Notes on strain along [1-100] under uniaxial stress and the target transverse strain of LiTiO2 (R-3m)

Goal for LiTiO2 (R-3m): find the strain along [1-100] under uniaxial stress that gives a transverse strain of -0.361 %, to within 0.030 %. Runs are done in SIESTA 5.4.2 at the PBE level. The available settings are -1.6, -0.8, +0.8 and +1.6 %, and no others can be run.

At +0.8 % the result is -0.173 %. A crystal that is stretched in one direction usually shrinks across it. With the value too high, that points to +1.6 % as the next setting. Result: -0.346 %. Target reached, and the search ends after two runs.